# The biaxial strain in the (10-10) plane at which SiC (wurtzite) reaches a given density

This part of the data set asks at which biaxial strain in the (10-10) plane the density of SiC (wurtzite) reaches 3.171 g/cm³, within 0.005 g/cm³. The answer comes from calculations with PBE in GPAW. The settings covered by the runs are -1, -0.5, 0, +0.5 and +1 %. No other settings can be checked with this data.

The first setting tried is 0 %, and the result is 3.155 g/cm³. We know that stretching a crystal usually lowers its density. With the value so far too low, the next run is placed at -1 %. It gives 3.208 g/cm³. A linear estimate from the last two runs gives about -0.30 %. The next run is therefore at -0.5 %, the nearest available setting, and the result is 3.182 g/cm³. The search ends without a match. Of the available settings, -0.5 % and 0 % are neighbours, and their results fall on either side of 3.171 g/cm³. Neither lies within the tolerance. The nearer one is -0.5 %, at 3.182 g/cm³. Interpolating linearly between them gives about -0.30 % for the target.